The task: find one of 10 crystals of space group P-3m1 whose elastic constant C12 is 57.2 GPa, within 1.0 GPa. We calculate candidates one by one with PBE in VASP 6.6.1. The table below shows the volume per atom for each candidate, taken from earlier calculations.

| candidate | volume per atom (Å³) |
|---|---|
| NaAu3Se2 | 28.00 |
| CdPb2S3 | 24.86 |
| MgCu2N2 | 10.66 |
| CdPb2Se3 | 27.79 |
| CeCuSnH | 17.92 |
| BaMg2As2 | 27.54 |
| KTlBr2 | 38.44 |
| Si2Sn | 25.25 |
| CdSn2S3 | 23.67 |
| CdPb2Te3 | 33.09 |

Among crystals of space group P-3m1, a larger volume per atom mostly goes with a lower elastic constant C12, as earlier results show. This guides our next pick.

NaAu3Se2 goes first. It gives 20.8 GPa. The value falls short. We choose MgCu2N2, whose volume per atom of 10.66 Å³ is smaller. The calculation yields 99.3 GPa. A straight line through the last two results puts the target at a volume per atom of about 19.96 Å³. CeCuSnH comes nearest among those left, with 17.92 Å³. It gives 57.8 GPa. This crystal meets the target. No further calculation is needed.